Finding the biaxial strain in its plane that gives WMoSe2S2 (single layer) a wanted band gap

At which biaxial strain in its plane does the band gap of WMoSe2S2 (single layer) reach 1.35 eV, within 0.03 eV? To answer this, calculations with PBE in the unnamed plane-wave code are run at several settings. Runs can be made at 0, +0.8, +1.6 and +3.2 %, but not at values in between or beyond these.

The search opens with a run at 0 %, and the result is 1.62 eV.

An extreme setting was used for the first run, and the value it produced is too high. This leaves settings on one side only, and the natural next step is +1.6 %. That run gives 1.35 eV.

This meets the target of 1.35 eV within the tolerance, and so the search is finished.